Setting pressure for a target mean nearest-neighbour distance in HfTiSe4 (P-4m2)

This entry seeks the pressure at which HfTiSe4 (P-4m2) has a mean nearest-neighbour distance of 2.627 Å. A deviation of 0.002 Å is accepted. The runs use PBE in VASP. Runs are available only at the following settings: 0, 2, 4 and 6 GPa.

The first run, at 4 GPa, gives 2.603 Å.

The value so far is too low. It is known that pressure usually brings the atoms closer together. The next setting is chosen on the side this points to. That setting is 0 GPa. It gives 2.628 Å.

This value counts as a match for the target of 2.627 Å. The search ends here.

Interpolating between the runs gives about 0.16 GPa for exactly 2.627 Å.